Aim: to find the pressure at which the maximum zone-centre phonon frequency without LO shift of CaSe (rock salt) reaches 182.3 cm⁻¹, within 1.0 cm⁻¹. Method: PBEsol calculations in VASP. Calculations can be carried out at the following settings only: 0, 1, 2 and 4 GPa.

The first run is made at 4 GPa and gives 208.6 cm⁻¹. The first run used an end setting of the range and its result was too high, so only settings on one side remain. The next is 2 GPa, which gives 196.0 cm⁻¹. The last two runs, joined by a straight line, place the target at about -0.2 GPa. At 0 GPa, the nearest setting available, the result is 181.9 cm⁻¹. That lies within the tolerance, and no further runs are needed.